## Finding the pressure that gives FeNi3 (Cu3Au type) its target volume per atom

This memo tracks a search: for FeNi3 (Cu3Au type), what pressure brings the volume per atom to 10.81 Å³ within 0.02 Å³? Each run uses MACE-MPA-0 in MACE 0.3.16. Keep in mind that the calculations can only be done at 0, 2.5, 5 and 7.5 GPa.

We start at 0 GPa and get 11.16 Å³. So far the result is too high. We know that pressure lowers the volume per atom, so that points to 2.5 GPa as the next setting. It gives 11.03 Å³. A straight line through the last two runs reaches the target at about 6.7 GPa. The nearest available setting is 7.5 GPa, which gives 10.80 Å³. That result is within the tolerance, which wraps up the search after three runs.